A search of crystals of space group P6_3mc that contain carbon for a given minimum direct gap

This experiment searches 10 crystals of space group P6_3mc that contain carbon for a minimum direct gap of 0.6 eV, allowing 0.1 eV either way. Each candidate is calculated separately with PBE, using VASP. For each candidate, the table lists the volume per atom obtained in earlier calculations.

| candidate | volume per atom (Å³) |
|---|---|
| TaGaC2 | 13.8 |
| ZrC | 15.3 |
| TiSi2C3 | 11.4 |
| GeC | 12.2 |
| TiGeC2 | 12.8 |
| Si2GeC3 | 11.0 |
| HfSi2C3 | 12.3 |
| ZrSi2C3 | 12.4 |
| SiC3 | 8.2 |
| NbInC2 | 15.7 |

A guide for the search comes from earlier results for crystals of space group P6_3mc that contain carbon. Within this group, a larger volume per atom mostly goes with a smaller minimum direct gap.

1. HfSi2C3 is calculated first, and its minimum direct gap is 1.0 eV.
2. Because the last result exceeds the target, TiGeC2 is taken next for its larger volume per atom of 12.8 Å³. Its result is 1.4 eV.
3. This runs against the rule of thumb: the result for TiGeC2 lies further from the target. The volume per atom is therefore not the only thing that matters, and the search proceeds. Since the value is too high, the next crystal should have a larger volume per atom. The choice is TaGaC2, at 13.8 Å³, and it yields 1.1 eV.
4. The value is too high, so the search turns to a larger volume per atom: ZrC, at 15.3 Å³, gives 0.7 eV.

The deviation is within the tolerance. The crystal sought has therefore been found after four runs.